The question here is which strain along [001] under uniaxial stress gives ZnNi (CsCl type) a density of states near the Fermi level of 0.512 states/eV per atom, within 0.005 states/eV per atom. We calculate the density of states near the Fermi level with PBE, using FLEUR MaX-R8.1. For this question, the available settings are -3.6, -2.4, -1.2 and 0 %, and we cannot compute any values in between.

At -1.2 %, our first run yields 0.591 states/eV per atom. The value lies above the target. Since a single run does not tell us the direction, we try 0 % next and obtain 0.603 states/eV per atom. We reverse the direction and run at -3.6 %, on the other side, which gives 0.510 states/eV per atom. This lies within the tolerance of the target, so the search ends after three runs.